We search 10 crystals of space group C2/m that contain bromine for a minimum direct gap of 0.7 eV. The tolerance is 0.1 eV. Candidates are calculated one at a time with PBE+D3(BJ) in GPAW 26.7.0.

For each candidate, earlier calculations provide the volume per atom. These values are collected below.

```
candidate	volume per atom (Å³)
NbSeSBr2	24.19
LiAsBr4	26.26
InAuBr4	29.34
SbBr3	33.86
CaCdBr4	30.47
BiBr3	35.62
NbBiBr8	32.16
AgAsBr4	28.09
CuAsBr4	26.06
YBr3	34.39
```

The trend holds within crystals of space group C2/m that contain bromine. Earlier results link a larger volume per atom to a larger minimum direct gap in most cases. So the volume per atom guides the choice.

We calculate SbBr3 first. Its minimum direct gap is 2.2 eV. Too high. The next choice is InAuBr4, whose volume per atom is smaller, at 29.34 Å³. Its result is 0.6 eV. That crystal meets the target of 0.7 eV. The search ends after two runs.